Calculations with PET-OMAD-S in UPET 0.3.1 determine the maximum zone-centre phonon frequency without LO shift of 11 crystals that contain niobium, one at a time, until one comes to 159.18 cm⁻¹, within 20.00 cm⁻¹. Earlier calculations give the volume per atom for every candidate, as listed below.

```
candidate         volume per atom (Å³)
HfTaNb4N6 (Amm2)                  10.6
Hf3NbN4 (C2/m)                    11.2
ScNbO4 (P-4m2)                    10.4
NbAl6W (Cmmm)                     15.2
TaNbAs2 (R-3m)                    17.8
ZrTiNbN3 (Imm2)                   10.6
TaNbVN3 (P3m1)                    10.0
ZrHf2Nb (Pmm2)                    20.9
Nb5V2C3N4 (Imm2)                  10.2
ZrNb7N8 (Pmmm)                    10.6
NbWC (P3m1)                       13.0
```

Among crystals that contain niobium, a larger volume per atom has mostly gone with a lower maximum zone-centre phonon frequency without LO shift in earlier results. The search uses this to pick the next candidate. The first candidate is TaNbAs2, with a maximum zone-centre phonon frequency without LO shift of 236.13 cm⁻¹. Since the value is above the target, ZrHf2Nb is chosen for its larger volume per atom of 20.9 Å³. Its result is 160.20 cm⁻¹. The crystal matches the target of 159.18 cm⁻¹. The search ends after two runs.